# Finding the biaxial strain in the (0001) plane that gives GaAlN2 (R3m) a wanted volume per atom

We want to find the biaxial strain in the (0001) plane at which GaAlN2 (R3m) attains a volume per atom of 11.142 Å³, to within 0.030 Å³. This is done with a series of calculations using PBEsol in VASP. For this question we are restricted to runs at -1.6, -0.8, 0, +0.8 and +1.6 %.

The first run, at 0 %, gives 10.921 Å³.

The result up to this point is too low. It is known that stretching a crystal usually gives it more volume, so the setting has to be shifted accordingly, and with +0.8 % the calculation gives 11.060 Å³.

From the last two points, a straight line hits the target at about +1.27 %. Running at +1.6 %, as close as the settings allow, yields 11.201 Å³.

In the end, no setting qualifies. The target of 11.142 Å³ falls between the results for the adjacent settings +0.8 % and +1.6 %, and both lie outside the tolerance. The closest result belongs to +1.6 %, namely 11.201 Å³, and linear interpolation between the two indicates that the target would be met at about +1.27 %.

To close this part, the table below summarizes every run in the sequence in which it was carried out.

```
strain (%)  volume per atom (Å³)
0                         10.921
0.8                       11.060
1.6                       11.201
```